Out of 12 crystals of four elements, I looked for one with a minimum direct gap of 4.804 eV, within 0.100 eV. Each candidate was calculated in turn using r2SCAN in VASP 6.6.1. The formation energy of each candidate is already known from earlier calculations and is listed in the table below.

| candidate | structure | formation energy (eV/atom) |
|---|---|---|
| CaTi2PbO6 | Pmm2 | -3.01 |
| ZrSn2Pb3O9 | P4/mmm | -1.96 |
| ZrHfTi2O8 | Cm | -3.56 |
| LuHfNO2 | Pmma | -2.75 |
| Y2VPO8 | I-4m2 | -3.33 |
| LuZrNO2 | Pmma | -2.62 |
| Ba2HfTiO6 | P4mm | -3.60 |
| La2YAlO6 | C2/m | -3.68 |
| Zn4Cd2Te3S3 | Cm | -0.67 |
| HfTiSi2O8 | P3 | -3.21 |
| Ga3BP2N2 | P-4m2 | -0.40 |
| CuAgSb2S4 | Pmn2_1 | -0.28 |

In earlier results for crystals of four elements, the formation energy and the minimum direct gap mostly move in opposite directions, with a higher formation energy going with a smaller minimum direct gap, and this guided the choice.

I began with ZrSn2Pb3O9, which gives 3.120 eV. The result falls short of the target, so ZrHfTi2O8 was chosen for its lower formation energy (-3.56 eV/atom). It gives 3.411 eV. As this is too low, a crystal with a lower formation energy was needed, and La2YAlO6, at -3.68 eV/atom, gives 4.718 eV. This is close enough to 4.804 eV to meet the tolerance, so this crystal is the one that was wanted.